At which biaxial strain in the (001) plane does the mean nearest-neighbour distance of CdCu2SnSe4 (I-42m) come to 2.4436 Å, within 0.0005 Å? This is determined from PBEsol calculations carried out in Quantum ESPRESSO. The set of settings at which runs are possible is limited to -0.5, 0, +0.5 and +1 %.

The initial run is made at 0 % and yields 2.4465 Å. The current value is too high. It is known that stretching a crystal usually moves its atoms apart. The search therefore moves to -0.5 %, which yields 2.4437 Å. The result is within the tolerance, so the search is complete after two runs.